At which biaxial strain in the (0001) plane the maximum zone-centre phonon frequency without LO shift of CaSb2O6 (P-31m) comes to 673.2 cm⁻¹, within 2.0 cm⁻¹, is settled here by calculations with PBEsol in Quantum ESPRESSO. Only the settings -4.5, -3, -1.5 and 0 % were available for the runs.

With 0 % as the first setting, the result is 638.9 cm⁻¹. Because the opening run already used the outermost setting and came out too low, the search could move in one direction only. The next run used -3 %, with the result 660.4 cm⁻¹. Linear estimation from the last two runs gives about -4.8 %. Of the available settings, -4.5 % lies nearest, and it yields 671.8 cm⁻¹. This is within the tolerance, so the search ends here.